The question is which of 10 crystals that contain germanium reaches a band gap of 4.815 eV, to within 0.200 eV. Each candidate is calculated separately with HSE03, using the unnamed code. The crystal structures were relaxed beforehand with a different method, PBEsol.

Below, the candidates are listed together with their mean atomic mass, which is known beforehand.

```
candidate  structure  mean atomic mass (u)
MgGeN2          R-3m                    31
GeO2          P6_222                    35
ZrGeO4          Cmmm                    38
Cd4SiGeO8        I-4                    48
GaCo3Ge2      P6/mmm                    65
Mn3ZnGe2      P6/mmm                    63
SiGeO4          Cmmm                    27
HfGeO4          Cmmm                    53
TiGeO4          Cmmm                    31
Ge3CO8            C2                    30
```

Earlier results for crystals that contain germanium show that those with a higher mean atomic mass mostly have a smaller band gap. This rule guides the choice of the next candidate. First, Cd4SiGeO8 is calculated. The result is a band gap of 2.756 eV. To raise the result, we choose a lower mean atomic mass. The candidate MgGeN2 (31 u) gives 3.475 eV. This is too low, so the next candidate should have a lower mean atomic mass. We take SiGeO4, whose mean atomic mass is 27 u. It gives 4.841 eV. This matches the target of 4.815 eV within the tolerance, so this crystal is the one we are looking for.